## Finding the pressure at which CaH2 (fluorite) reaches a target maximum zone-centre phonon frequency without LO shift

To determine at which pressure the maximum zone-centre phonon frequency without LO shift of CaH2 (fluorite) comes to 1030.13 cm⁻¹ (within 4.00 cm⁻¹), we performed a series of PET-OMat-S+D3(BJ) calculations with UPET. Runs can be carried out only at 0, 1.5, 3 and 4.5 GPa, with no intermediate settings.

The first run, at 0 GPa, gives 987.06 cm⁻¹.

With the first run placed at one end of the range of settings and its result too low, all remaining candidates lie on a single side. Among them, 1.5 GPa comes next, and it gives 1009.87 cm⁻¹.

The linear estimate based on the last two runs is about 2.8 GPa, and the closest setting that can be used, 3 GPa, gives 1028.26 cm⁻¹.

With this result inside the tolerance, the search stops, having taken three runs in total.

For completeness, every run discussed in this section is collected in the following table in chronological order.

| pressure (GPa) | max. phonon at Γ, no LO shift (cm⁻¹) |
|---|---|
| 0 | 987.06 |
| 1.5 | 1009.87 |
| 3 | 1028.26 |